Search among crystals of three elements for a specified maximum zone-centre phonon frequency without LO shift

A crystal with a maximum zone-centre phonon frequency without LO shift of 725.42 cm⁻¹, within a tolerance of 20.00 cm⁻¹, is sought among 9 crystals of three elements. Calculations are performed one crystal at a time, with MACE-MPA-0 in MACE.

The table below lists the volume per atom of the candidates, as determined in earlier calculations.

| candidate | volume per atom (Å³) |
|---|---|
| LiSbO2 (R-3m) | 13.0 |
| Nb3CN2 (Amm2) | 11.8 |
| InAgBi2 (P-6m2) | 29.5 |
| MgCo2O3 (P3m1) | 12.3 |
| TaFeSb (half-Heusler) | 17.2 |
| Zr3CrN4 (R-3m) | 11.3 |
| LaAlO3 (R-3c) | 11.2 |
| Zr2HfSe6 (Immm) | 23.2 |
| CaTaO3 (cubic perovskite) | 13.0 |

In earlier results for crystals of three elements, the volume per atom and the maximum zone-centre phonon frequency without LO shift mostly move in opposite directions: a larger volume per atom goes with a lower maximum zone-centre phonon frequency without LO shift. This trend is used in selecting the next candidate. A first calculation for CaTaO3 gave a maximum zone-centre phonon frequency without LO shift of 607.54 cm⁻¹. Being below the target, the result points to a smaller volume per atom. For LaAlO3 (volume per atom 11.2 Å³), the calculation gave 715.74 cm⁻¹. This is within the tolerance of the target, so this crystal is the one sought, and the search was ended after two runs.